# Matching a prescribed longitudinal speed of sound within a set of crystals of space group C2/m

The question is which of 14 crystals of space group C2/m has a longitudinal speed of sound of 3.338 km/s, within 0.300 km/s. I calculate the longitudinal speed of sound for one candidate at a time with PBE in the unnamed plane-wave code.

The table below lists the volume per atom of each candidate, taken from earlier calculations.

| candidate | volume per atom (Å³) |
|---|---|
| Sc4AlInN6 | 11.3 |
| YSc4N5 | 12.2 |
| Sc2AlN3 | 10.5 |
| Sr2SiN2Cl2 | 23.2 |
| Zn2Cd2SiGeS8 | 20.4 |
| Y2O3 | 14.0 |
| Cs2LaYZn2Te6 | 39.0 |
| GaInO3 | 12.8 |
| HfSnO4 | 14.3 |
| InAu7O4 | 19.3 |
| K2MgFeF6 | 14.1 |
| YSc5N6 | 12.0 |
| InAg7O4 | 19.3 |
| InCu7O4 | 14.7 |

I guide the choice by a trend seen in earlier results for crystals of space group C2/m: those with a larger volume per atom mostly have a lower longitudinal speed of sound.

For the first candidate, YSc5N6, the result is 9.127 km/s. The value is above the target. I move to Sr2SiN2Cl2, whose volume per atom is larger (23.2 Å³), and obtain 4.346 km/s. Since the result exceeds the target, I choose Cs2LaYZn2Te6, with a larger volume per atom of 39.0 Å³. It yields 2.325 km/s. Outcome: no crystal found. The window for the volume per atom set by the results and the search rule runs from 23.2 Å³ to 39.0 Å³, and I have no untried candidate inside it. Closest result: Sr2SiN2Cl2, 4.346 km/s.